**Setting the pressure to match a wanted density for Zr3TiO8 (I4/mmm)**

Goal of this workflow: a density of 6.08 g/cm³ (within 0.01 g/cm³) for Zr3TiO8 (I4/mmm), reached by adjusting the pressure. Each run is a PET-MAD-S 1.6+D3(BJ) calculation in UPET. You can choose from 0, 2, 4 and 6 GPa. Other settings cannot be run.

We start at 4 GPa and get 6.05 g/cm³.

Running 6 GPa next gives 6.10 g/cm³. This setting was chosen because the value was too low and pressure raises the density.

Neither 4 GPa nor 6 GPa gives a result within the tolerance, although the target 6.08 g/cm³ lies between them and no setting sits in between. We report 6 GPa as the closest, with 6.10 g/cm³. Drawing a straight line between the two results suggests the target would be reached near 5.2 GPa.